Searching among point defects in crystals that contain silicon for a crystal with a chosen maximum gap near the Fermi level

Among 13 point defects in crystals that contain silicon, one with a maximum gap near the Fermi level of 1.24 eV within 0.20 eV is sought. The calculations use PBEsol in VASP 6.6.1, one candidate at a time. Listed here is distance to the site's neighbours for the candidates, as found in earlier calculations.

\begin{tabular}{lrrr}
\hline
candidate & crystal structure & defect & mean distance to neighbours (Å) \\
\hline
LiInSi2O6 & C2/c & Ga-doped, cell of 40 atoms & 1.82 \\
Si3Sn2C5 & R3m & Bi-doped, cell of 30 atoms & 2.31 \\
Mg2SiSnN4 & I-4 & 10\% In, +3\% biaxial strain in the (001) plane & 2.24 \\
TiSiC2 & P3m1 & N-doped, −1.5\% biaxial strain in the (0001) plane, cell of 32 atoms & 1.94 \\
AlAgSiO4 & I-4 & Ge-doped, cell of 35 atoms & 1.78 \\
SiO2 & C2 & 25\% Al & 1.75 \\
SiGeO4 & C222\_1 & Fe-doped, cell of 24 atoms & 1.77 \\
Si2GeN4 & Imma & 6.25\% C & 1.94 \\
Ge2SiN4 & P2\_1/m & Al-doped, cell of 28 atoms & 1.84 \\
Hf2SiSnO8 & I-4m2 & Ta-doped, cell of 24 atoms & 1.98 \\
Si3Ge2 & R-3m & B-doped, cell of 30 atoms & 2.12 \\
SiC & P6\_3mc & 4.17\% N & 1.91 \\
KAlSiO4 & P31c & Ge-doped, cell of 42 atoms & 1.74 \\
\hline
\end{tabular}

For point defects in crystals that contain silicon, earlier results indicate that maximum gap near the Fermi level mostly falls where distance to the site's neighbours is larger. The search uses this to pick candidates.

Starting with N-doped TiSiC2, the calculation gives 0.94 eV. The value lies below the target. A candidate with a smaller distance to the site's neighbours is needed. SiC with 4.17% N, at 1.91 Å, gives 1.24 eV. With this result the crystal that was looked for has been found.